The question is at which pressure the lattice parameter b of Ta2W2MoN5 (C2) reaches 5.015 Å, within 0.002 Å. I answered it with PET-OMat-S calculations in UPET. I can only run the calculations at 0, 2, 4, 6 and 8 GPa, so the answer has to come from one of those settings.

First I tried 2 GPa. That gives 5.024 Å. The result so far is too high, and pressure usually shortens the lattice parameters. That points to 6 GPa, and the run there gave 5.006 Å. From a linear estimate on the last two runs, the target should be at about 4.0 GPa. I went with 4 GPa, the nearest option, and it gives 5.015 Å. That is within the tolerance, so I stopped there.